### Reaching a chosen static permittivity in Na3Y3Se5S (Cm) by adjusting pressure

For Na3Y3Se5S (Cm), we search for the pressure that yields a static permittivity of 13.32, allowing a deviation of 0.06. Each trial is a calculation with PBEsol in the unnamed code. A run is possible at each of 0, 1, 2 and 4 GPa, and these are the only settings we can use.

The search opens with a run at 0 GPa, and the result is 14.03. The first run already used a setting at one end of the available range, and its value came out too high. Only settings on one side of it are therefore left to try, so the search moves on to 2 GPa, which gives 13.30. The result is close enough to the target value of 13.32 to fall within the tolerance, and the search is complete after two runs.